My question here is which of 12 crystals that contain zinc reaches a maximum zone-centre phonon frequency without LO shift of 417.09 cm⁻¹, with a tolerance of 20.00 cm⁻¹. I answered it by calculating candidates one after another with r2SCAN in the unnamed code. The table below gives the volume per atom for each candidate, as obtained in earlier calculations.

| candidate | structure | volume per atom (Å³) |
|---|---|---|
| ZnIn2SiO6 | P4/mmm | 10.193 |
| HfZnO3 | R-3 | 11.530 |
| Zn2GeSnAs4 | I-4 | 23.898 |
| ZnSiAsP | I2_12_12_1 | 20.141 |
| ZnN | zinc blende | 11.569 |
| Zn3CdO4 | Pmm2 | 12.766 |
| MgZn5S6 | Pmm2 | 20.064 |
| Zn2TeSe | I-42d | 25.522 |
| Mg3Zn3Se2S4 | P3m1 | 22.212 |
| Zn4BeSe5 | I-4 | 21.497 |
| MgZnCdTe3 | P3m1 | 32.485 |
| ZnCdO2 | P-4m2 | 13.858 |

For crystals that contain zinc, previous results indicate that the maximum zone-centre phonon frequency without LO shift is mostly lower when the volume per atom is larger. This tells me which candidate to take next.

For HfZnO3, the first candidate, I obtain 670.24 cm⁻¹.

This is too high, so I turned to a crystal with a larger volume per atom: Zn4BeSe5, whose volume per atom is 21.497 Å³. It gives 455.92 cm⁻¹.

A straight line through the last two results puts the target at a volume per atom of about 23.303 Å³. Of the remaining candidates, Zn2GeSnAs4 comes nearest, at 23.898 Å³, and it gives 257.34 cm⁻¹.

From the last two results, a linear estimate gives a volume per atom of about 21.966 Å³ for the target. The candidate left with the closest volume per atom is Mg3Zn3Se2S4 (22.212 Å³), and it gives 404.48 cm⁻¹.

This is the crystal I was looking for, so the search ends here, after four runs.